Which of 17 point defects in crystals that contain silicon has a maximum gap near the Fermi level of 1.971 eV, within 0.100 eV? Candidates are calculated one after another with GFN1-xTB in tblite 0.8.0.

From earlier calculations, the distance to the site's neighbours of every candidate is already known:

| candidate | crystal structure | defect | mean distance to neighbours (Å) |
|---|---|---|---|
| SiGe | wurtzite | Al-doped, cell of 36 atoms | 2.51 |
| TiSi5C6 | P3m1 | Sb-doped, cell of 48 atoms | 2.10 |
| TiSi4C5 | R3m | Al-doped, cell of 40 atoms | 2.08 |
| Si4Ge5Sn | Cm | Ga-doped, cell of 30 atoms | 2.54 |
| Si5GeN8 | R-3m | Sb-doped, cell of 28 atoms | 2.17 |
| SiC | P6_3mc | N-doped, −1.6% biaxial strain in the (0001) plane, cell of 32 atoms | 1.91 |
| Si5PbC6 | Cm | Ga-doped, cell of 24 atoms | 2.11 |
| Si3Ge7 | R3m | B-doped, cell of 30 atoms | 2.21 |
| Si3Ge | R3m | Sb-doped, +4.5% biaxial strain in the (0001) plane, cell of 28 atoms | 2.68 |
| Si | I4_1/amd | In-doped, +1% biaxial strain in the (001) plane, cell of 54 atoms | 2.66 |
| Si3N4 | P6_3/m | O-doped, cell of 28 atoms | 1.89 |
| Si5SnC6 | P31m | N-doped, cell of 36 atoms | 1.94 |
| Si6SnC7 | R3m | 4.76% N | 1.95 |
| Si3Ge6Sn | Cm | P-doped, cell of 30 atoms | 2.43 |
| SiGe5 | I-4m2 | As-doped, cell of 30 atoms | 2.55 |
| Si2Ge | Cm | 12.5% P | 2.40 |
| Si7SnC8 | F-43m | In-doped, cell of 32 atoms | 2.23 |

Within point defects in crystals that contain silicon, earlier results link a larger distance to the site's neighbours to a smaller maximum gap near the Fermi level in most cases, which guides the choice of candidates. The search opens with Sb-doped Si5GeN8, whose maximum gap near the Fermi level comes out as 0.216 eV. The value is below the target. A candidate with a smaller distance to the site's neighbours, O-doped Si3N4 at 1.89 Å, gives 4.106 eV. From a linear estimate the target lies near a distance to the site's neighbours of 2.04 Å. Among the candidates left, Al-doped TiSi4C5 at 2.08 Å is closest. It returns 0.201 eV. A straight line through the last two results puts the target at a distance to the site's neighbours of about 1.99 Å. Of the remaining candidates, Si6SnC7 with 4.76% N comes nearest (1.95 Å) and gives 1.464 eV. Linear estimate: a distance to the site's neighbours near 1.90 Å. The closest remaining candidate is N-doped SiC, at 1.91 Å, with a result of 1.969 eV. This crystal matches the target of 1.971 eV and is the one that was looked for. The search ends after five runs.